**Finding the strain along [001] under uniaxial stress that gives MnFeNi (I4mm) a chosen density**

For MnFeNi (I4mm), the question is which strain along [001] under uniaxial stress brings the density to 8.420 g/cm³ within 0.005 g/cm³. Calculations with PBE in the unnamed plane-wave code were used to find out. Only a fixed set of settings was available for the calculations, namely 0, +0.75, +1.5 and +2.25 %, so the answer has to be one of these.

The first run, at 0 %, gives 8.462 g/cm³. It is known that stretching a crystal usually lowers its density. As the result up to this point was too high, this pointed towards +1.5 %, which gave 8.408 g/cm³. The results at 0 % and +1.5 % are on either side of the target, so +0.75 % was chosen next. This gives 8.434 g/cm³. Although 8.420 g/cm³ falls between the results for the adjacent settings +0.75 % and +1.5 %, neither result is within the tolerance, so no suitable setting was found. The best available is +1.5 %, which gives 8.408 g/cm³. A linear estimate between the two places the target at about +1.15 %.